The aim is to find the pressure at which the lattice parameter a of TiIr3 (Cu3Au type) equals 3.8323 Å to within 0.0010 Å. Calculations were performed with PBEsol in CP2K 2026.2. Calculations are available only at 0, 2, 4, 6 and 8 GPa.

At 6 GPa, the first calculation yields 3.8105 Å. Because pressure usually shortens the lattice parameters and the present value is too low, setting 4 GPa was taken next. It gave 3.8177 Å.

A straight line through the last two runs reaches the target at about -0.1 GPa. The nearest available setting is 0 GPa, which gives 3.8327 Å. This value lies within the tolerance of the target, and the search stops here.

The complete set of runs, in the order performed, is given in the following table.

```
pressure (GPa)   a (Å)
6               3.8105
4               3.8177
0               3.8327
```